Which of 14 crystals of space group R-3m has a transverse speed of sound of 4.287 km/s, within 0.100 km/s? To find out, I calculated the transverse speed of sound for one candidate at a time. I used MACE-MPA-0 in MACE.

Earlier calculations give the volume per atom for every candidate. We collect them in the following table.

| candidate | volume per atom (Å³) |
|---|---|
| Cu3Rh | 12.8 |
| TaNb3C2N2 | 11.2 |
| Co2PtRh | 13.4 |
| LaZrN2 | 14.7 |
| Li4HgP2 | 19.2 |
| Ga3AlN4 | 9.4 |
| Co2Ni2Cu | 11.1 |
| CdPbSe2 | 26.7 |
| CdNiO2 | 11.4 |
| ScGaCu2O4 | 12.4 |
| AlNiCu2 | 12.5 |
| Zr5P3C2 | 16.0 |
| ZnCoTe2 | 21.2 |
| Hf4MoN5 | 11.5 |

The choice of candidate follows earlier results. For crystals of space group R-3m, the transverse speed of sound mostly falls as the volume per atom rises. I started with CdNiO2. The calculation gives 3.312 km/s. This is too low. The next choice is Ga3AlN4, which has a smaller volume per atom of 9.4 Å³. Its result is 4.346 km/s. The target of 4.287 km/s is met within the tolerance. The search over crystals took two runs.